For W2Mo2Te7S (Pm), the strain along [100] under uniaxial stress is varied until the density lies within 0.01 g/cm³ of 8.39 g/cm³. The density at each setting is calculated with rev-vdW-DF2 in VASP 6.6.1. Runs are available only at -2, -1, 0, +1 and +2 %.

Run 1 at 0 %: 8.36 g/cm³. The result so far is too low. Since stretching a crystal usually lowers its density, the next run uses −1 %, which gives 8.41 g/cm³. Between the adjacent settings −1 % and 0 % the result crosses 8.39 g/cm³, yet neither run is within the tolerance. Of the two, −1 % is closer, giving 8.41 g/cm³. A linear estimate puts the crossing at about −0.6 %.